This section looks for a crystal among 11 films with (10-10) faces that contain silicon whose work function is 4.48 eV, give or take 0.04 eV. Candidates are calculated one by one with PBEsol in GPAW. Each candidate's mean nearest-neighbour distance has been calculated before, and the values are gathered here.

| candidate | crystal structure | film | mean nearest-neighbour distance (Å) |
|---|---|---|---|
| HfSi(10-10) | NiAs type | 6.4 Å | 2.643 |
| MoSiC2(10-10) | P6_3mc | 13.4 Å | 1.900 |
| WMoSi2(10-10) | P-3m1 | 10.7 Å | 2.467 |
| SiC(10-10) | NiAs type | 12.4 Å | 2.000 |
| LiYSi(10-10) | P-62m | 18.0 Å | 2.743 |
| Mg2Cu3Si(10-10) | P6_3/mmc | 4.3 Å | 2.525 |
| Si2GeC(10-10) | P6_3mc | 11.8 Å | 2.024 |
| Fe5Si2Ge3(10-10) | – | 7 Å, Si at the surface | 2.371 |
| TaSiC2(10-10) | P6_3mc | 13.9 Å | 1.925 |
| Ta3Nb3Si2C4(10-10) | – | 8 Å, Si at the surface | 2.255 |
| VPtSi(10-10) | P6_3/mmc | 14.6 Å | 2.399 |

Earlier results for films with (10-10) faces that contain silicon show that those with a larger mean nearest-neighbour distance mostly have a smaller work function, which helps guide the choice here.

1. Starting with VPtSi(10-10), the calculation gives 5.06 eV.
2. Since the result is above the target, the next candidate should have a larger mean nearest-neighbour distance. We pick HfSi(10-10) (2.643 Å), which gives 4.50 eV.

It therefore matches the target of 4.48 eV, and the search is complete.